We searched 8 crystals that contain arsenic for a density of states near the Fermi level of 0.04 states/eV per atom (within 0.01 states/eV per atom). The density of states near the Fermi level of each candidate was computed in turn with v2-sregTM in VASP. The geometries used throughout were relaxed beforehand with r2SCAN, a different method from the one used for the properties. We start from the mean atomic mass, known in advance for all candidates:

| candidate | mean atomic mass (u) |
|---|---|
| WAs2 (C2/m) | 111 |
| In2AsN (R3m) | 80 |
| AlB3As3N (P3m1) | 37 |
| AlGa3As3N (P3m1) | 59 |
| Cu3AsSe4 (I-42m) | 73 |
| Ga3BAs3N (Cm) | 57 |
| InAs (rock salt) | 95 |
| GaBSbAs (Pmm2) | 69 |

In earlier results for crystals that contain arsenic, candidates with a higher mean atomic mass mostly also had a higher density of states near the Fermi level, so we let the mean atomic mass steer the search.

The search starts with WAs2, which gives 0.38 states/eV per atom. This is too high, so we turn to a crystal with a lower mean atomic mass: GaBSbAs, whose mean atomic mass is 69 u. It gives 0.04 states/eV per atom. The result falls within the tolerance, so this is the crystal the search was after.